A worked search: electronic permittivity across crystals that contain gallium

We have 13 crystals that contain gallium and want one whose electronic permittivity is 7.05, give or take 0.30. The electronic permittivity is calculated with the unnamed code at the PBEsol level, one crystal at a time.

Before we begin, it helps to look at the band gap of each candidate, known from earlier calculations.

```
candidate     structure  band gap (eV)
AlGaAg2O4         P-3m1            0.9
Ga3As2PO12           C2            3.5
BaGa2O4          P6_322            3.1
Y3Al2GaIn2N8         Cm            1.3
Y2ScGaN4            R3m            0.5
ScAl3Ga2N6         C2/m            2.9
MgGa2Te3Se           P1            1.5
AlGaIn2O6         P-6m2            1.8
Sc4AlGaN6          C2/m            0.6
Mg2GaIn3O8         R-3m            2.0
Rb4NbGaF12        P-3m1            3.4
GaAlN2             R-3m            2.3
Y3ScGa2N6            Cm            1.7
```

For crystals that contain gallium, earlier results suggest that the electronic permittivity is mostly lower where the band gap is larger. This is our guide in choosing the next candidate.

1. We begin with Sc4AlGaN6, which gives an electronic permittivity of 9.45.
2. We are above the target, so we go to MgGa2Te3Se, whose band gap is larger at 1.5 eV. This gives 8.75.
3. The result is above the target, so the next candidate should have a larger band gap. We choose Mg2GaIn3O8, with 2.0 eV, and get 4.01.
4. A linear estimate from the last two results suggests a band gap of about 1.7 eV. Among those left, Y3ScGa2N6 is nearest at 1.7 eV. Its result is 6.83.

That is close enough to the target of 7.05, so the search ends with this crystal.